**Tuning the lattice parameter a of Si7Ge3C4 (R3m) by pressure**

Task: find the pressure at which the lattice parameter a of Si7Ge3C4 (R3m) reaches 3.02 Å, within 0.01 Å. Calculations with rev-vdW-DF2 in VASP answer this. Runs are possible only at 0, 1.5, 3 and 6 GPa.

Run 1 is at 0 GPa: 3.05 Å. Pressure usually shortens the lattice parameters. As the value is too high, 1.5 GPa is the next setting to try. It gives 3.04 Å. The trend is correct but the target is not reached. At 3 GPa: 3.02 Å. The target is met within the tolerance, which ends the search.